Li2HfWO6 (R3): finding the strain along [0001] under uniaxial stress that gives a chosen minimum direct gap

This section determines the strain along [0001] under uniaxial stress at which Li2HfWO6 (R3) attains a minimum direct gap of 3.07 eV, with a tolerance of 0.01 eV. All runs use PBE in VASP. Only the settings 0, +1.2, +2.4 and +3.6 % can be computed.

Starting at +1.2 %, we obtain 3.11 eV. The first result is too high. A second run at 0 % is needed to see the trend, and it gives 3.15 eV. By a linear estimate, the target lies at about +2.4 %. The closest setting we can use is +2.4 %, which gives 3.07 eV. The result falls within the tolerance around the target. The search is complete after three runs.